Al5B2As5P2 (R3m): matching a target volume per atom by adjusting the biaxial strain in the (0001) plane

For Al5B2As5P2 (R3m), we look for the biaxial strain in the (0001) plane at which the volume per atom comes to 19.78 Å³ within 0.04 Å³. All runs use GFN1-xTB and are done in tblite 0.8.0. Runs can be done at 0, +1, +2 and +3 %, but not at any setting in between or beyond.

The search begins at +2 %, with a result of 19.50 Å³. The current result is too low. Given that stretching a crystal usually gives it more volume, the setting +3 % is the sensible next step, and it yields 19.76 Å³. That falls close enough to 19.78 Å³, and the search is done.